Among 13 crystals of space group P-43m, I want one whose Young's modulus is 71.3 GPa, within 10.0 GPa. I run GFN1-xTB in tblite 0.8.0, one candidate after another.

I start from the volumes per atom calculated earlier for each candidate.

| candidate | volume per atom (Å³) |
|---|---|
| Cu3AgBr4 | 26.1 |
| In4P3N | 24.2 |
| Al4AsP3 | 21.4 |
| Ag4BrCl3 | 28.7 |
| InB3N4 | 8.2 |
| Ge7C | 21.3 |
| Ga3BAs4 | 21.0 |
| GaAl3As4 | 22.2 |
| B4AsN3 | 7.7 |
| Cu3AgCl4 | 22.3 |
| In4AsN3 | 19.4 |
| Si4Ge3C | 19.5 |
| AlB3P4 | 14.3 |

For crystals of space group P-43m, I know from earlier results that the Young's modulus is mostly lower when the volume per atom is larger. I pick candidates accordingly. First candidate: Si4Ge3C. Result: 120.3 GPa. That is above the target. Next is Al4AsP3, with a larger volume per atom of 21.4 Å³. Result: 91.6 GPa. A linear estimate gives a volume per atom of about 22.7 Å³. Among the remaining candidates, Cu3AgCl4 is closest with 22.3 Å³. It gives 28.6 GPa. That is below the target. Next is GaAl3As4, with a smaller volume per atom of 22.2 Å³. Result: 74.0 GPa. So this is the one, and I stop here.